Pressure as a means of setting the minimum optical phonon frequency of Ti (hcp)

At which pressure does the minimum optical phonon frequency of Ti (hcp) reach 126 cm⁻¹, within 1 cm⁻¹? This was determined by PBEsol calculations in VASP. Calculations are available only at 0, 5, 10 and 15 GPa.

Starting at 5 GPa, the calculation returns 124 cm⁻¹. As the value falls short of the target and the direction is not yet known, the next run is placed at 10 GPa. It gives 120 cm⁻¹. Since the last change was in the wrong direction, 0 GPa is tried instead and yields 127 cm⁻¹. As this lies within the tolerance around the target value, 126 cm⁻¹, the search stops here after three runs. If the results are interpolated, the exact value of 126 cm⁻¹ is expected at about 1.67 GPa.